Pressure required for a target shortest interatomic distance in ZnSiP2 (chalcopyrite)

A target shortest interatomic distance of 2.254 Å, with a tolerance of 0.003 Å, is set for ZnSiP2 (chalcopyrite). The required pressure is located by calculations with r2SCAN in the unnamed plane-wave code. No settings other than -2, -1, 0, 1.8, 4.2, 9, 18, 30, 45 and 60 GPa can be used for runs.

At 4.2 GPa, a value of 2.230 Å is obtained in the first run. Because pressure usually brings the atoms closer together, and the value so far is too low, the search was moved to -1 GPa. A value of 2.264 Å was found. From a straight line through the two most recent results, the target is expected near 0.5 GPa. At 0 GPa, the closest available setting, 2.256 Å is obtained. With this, 2.254 Å is reached within the tolerance, and no further setting is tried.